Aim: to find which of 11 films that contain gallium has an ionisation energy of 5.381 eV, within 0.040 eV. The ionisation energy is calculated with LDA in GPAW, one candidate at a time. The crystal structures had been relaxed beforehand with PBE. The table below lists the band gap of each candidate, taken from earlier calculations.

| candidate | crystal structure | film | band gap (eV) |
|---|---|---|---|
| Ga2SbP(110) | Pmn2_1 | 10.7 Å | 0.863 |
| GaP(10-10) | wurtzite | 13.4 Å | 1.317 |
| AlGaPN(11-20) | P3m1 | 5.3 Å | 0.877 |
| Ga4In2AsP4N(100) | – | 8 Å, N at the surface | 0.916 |
| AlGa4P5(100) | Imm2 | 7.8 Å | 1.300 |
| AlGaO3(11-20) | R3c | 9.9 Å | 2.070 |
| GaSb(110) | zinc blende | 11.0 Å | 0.357 |
| GaN(10-10) | wurtzite | 11.2 Å | 1.523 |
| AlGaSbAs(11-20) | P3m1 | 8.5 Å | 1.048 |
| GaIn2As3(100) | Imm2 | 8.5 Å | 0.764 |
| Ga2InAsP2(100) | – | 8 Å, As at the surface | 1.209 |

Earlier work on films that contain gallium shows that a larger band gap is mostly found together with a higher ionisation energy, and this is used to direct the search. The search starts with Ga2SbP(110), which gives 4.968 eV. Below target. Next: AlGaSbAs(11-20), larger band gap (1.048 eV). Result: 5.285 eV. Joining the two latest results by a straight line places the target near a band gap of 1.104 eV. Ga2InAsP2(100), with 1.209 eV, is the nearest remaining candidate and yields 5.269 eV. Deviation from the rule for Ga2InAsP2(100): result further from target. The band gap is not all that counts. Search continued. Since the value lies below the target, GaP(10-10) is chosen for its larger band gap of 1.317 eV. Its result is 5.393 eV. This crystal is therefore the one sought, and no further candidates are examined.